Using PET-OMAD-S in UPET 0.3.1, I searched 10 crystals of space group C2/m that contain tellurium for a Young's modulus of 63.1 GPa, within 0.9 GPa, one calculation at a time. Here is the volume per atom of each candidate, as found in earlier calculations.

```
candidate	volume per atom (Å³)
Pb6Te3Se2S	30.37
Pt2RhTe6	24.12
GeSn2Te2Se2	27.39
Pb6Te5Se	32.57
Sn4Te2SeS	27.84
Sb4Te3Se3	29.26
Ge4Te2SeS	22.92
GeSn2Te4	29.74
Ca2Mg4Te3S3	23.46
Pb4Te2SeS	30.12
```

Earlier results offer a useful hint for crystals of space group C2/m that contain tellurium. Those with a larger volume per atom mostly have a lower Young's modulus, so I chose with that in mind.

I began with Pb6Te5Se and got 52.2 GPa.

The value is too low, so the next candidate has a smaller volume per atom: Sb4Te3Se3, at 29.26 Å³, giving 42.2 GPa.

With Sb4Te3Se3, the value went the wrong way despite the rule of thumb. Clearly the volume per atom is not the whole story, and the search continues. Since the value is too low, I chose Ca2Mg4Te3S3, with a volume per atom of 23.46 Å³, which is smaller. The result is 65.4 GPa.

A linear estimate points to a volume per atom of roughly 24.04 Å³. Among the remaining crystals, Pt2RhTe6 is closest at 24.12 Å³, and its result is 63.3 GPa.

This is the crystal I was looking for, and the search ends after four runs.